Aim: find the biaxial strain in the (001) plane at which Mo (bcc) has a basal-plane Drude plasma energy of 8.568 eV, within 0.030 eV. The runs use PBEsol in the unnamed plane-wave code. We can run at -1.6, -0.8, +0.8 and +1.6 % and at no other settings.

We begin at -0.8 %, which gives 8.943 eV. The value is above the target. With only one point the direction is unknown, so we try -1.6 %, which gives 9.049 eV. A straight line through the last two runs reaches the target at about +2.03 %. The nearest setting available is +1.6 %, which gives 8.519 eV. Between -0.8 % and +1.6 % the value passes the target, so +0.8 % is tried next. Result: 8.653 eV. Search ends without a match. The target of 8.568 eV falls between the results for +0.8 % and +1.6 %, adjacent settings, and both miss by more than the tolerance. Best available: +1.6 %, giving 8.519 eV. Linear interpolation puts the target at roughly +1.31 %.